Among 13 crystals of three elements, I wanted one with a band gap of 4.3 eV, to within 0.1 eV. The band gap was calculated with PBEsol+D3(BJ) in SIESTA for one candidate at a time. All structures come from an earlier relaxation with PBE.

The table below lists the mean atomic mass of each candidate, which was already known.

| candidate | structure | mean atomic mass (u) |
|---|---|---|
| KInSe2 | I-42d | 77.97 |
| K2SeBr6 | I4/mmm | 70.73 |
| Ga2SbAs | Pmm2 | 84.03 |
| Cd5Te2Se3 | Imm2 | 105.42 |
| SiGeO4 | P2_1 | 27.45 |
| Zn3HgS4 | Cm | 65.62 |
| Zn3Se2S | P3m1 | 64.36 |
| SrCaGe | Pnma | 66.78 |
| Si7SnC8 | R3m | 25.71 |
| In2SeS2 | C2 | 74.55 |
| GaAlN2 | P-4m2 | 31.18 |
| Si3GeO8 | P3m1 | 23.74 |
| SiSnC2 | P6_3mc | 42.70 |

For crystals of three elements, earlier results point to a pattern: a higher mean atomic mass usually comes with a smaller band gap. That is what I went by here. The search starts at K2SeBr6, whose band gap is 1.5 eV. Since the result is below the target, I picked Si7SnC8, with a lower mean atomic mass of 25.71 u. Its result is 0.2 eV. Si7SnC8 broke the rule of thumb, moving away from the target, so mean atomic mass is only a rough guide. The search continued. To bring the value up I chose Si3GeO8, with a lower mean atomic mass (23.74 u). It gives 4.3 eV. This crystal fits the target within the tolerance, and I stopped the search after three runs.